Among 8 crystals of space group P3m1 that contain arsenic, we look for one whose elastic constant C44 equals 26.5 GPa within 0.5 GPa. SevenNet 0.13.0 calculates the elastic constant C44 at the SevenNet-l3i5 level for one candidate at a time.

Earlier calculations supply the formation energy for every candidate. The table collects these values.

| candidate | formation energy (eV/atom) |
|---|---|
| CoHgAsBr | −0.039 |
| Ga2InAs2N | 0.000 |
| Al2Ga4As3N3 | −0.219 |
| Al6As5P | −0.527 |
| Ga2InSbAs2 | −0.225 |
| GaInAs2 | −0.264 |
| In4AsP3 | −0.221 |
| AlGa2As3 | −0.401 |

Within crystals of space group P3m1 that contain arsenic, a higher formation energy mostly means a lower elastic constant C44, as earlier results show. This trend steers the selection.

We start with Al6As5P, which gives 28.5 GPa. To bring the value down, we pick a crystal with a higher formation energy, AlGa2As3 at −0.401 eV/atom. It gives 26.4 GPa. This crystal satisfies the target of 26.5 GPa within the tolerance, and the search closes after two runs.